Finding the biaxial strain in the (001) plane that gives TaRu (P4/mmm) a wanted density

At which biaxial strain in the (001) plane does the density of TaRu (P4/mmm) reach 14.914 g/cm³, within 0.020 g/cm³? We answer this with MACE-MPA-0 calculations in MACE. The choice is limited to -2, -1, 0, +1 and +2 %, the only settings at which runs can be made.

Start with +1 %: the result is 14.505 g/cm³. The value is too low. Since stretching a crystal usually lowers its density, the next setting to try is −1 %, which gives 14.750 g/cm³. Draw a straight line through the last two results: it hits the target near −2.3 %. The nearest setting we can use is −2 %, and it gives 14.912 g/cm³. The result is within the tolerance, so no more runs are needed. The search took three runs.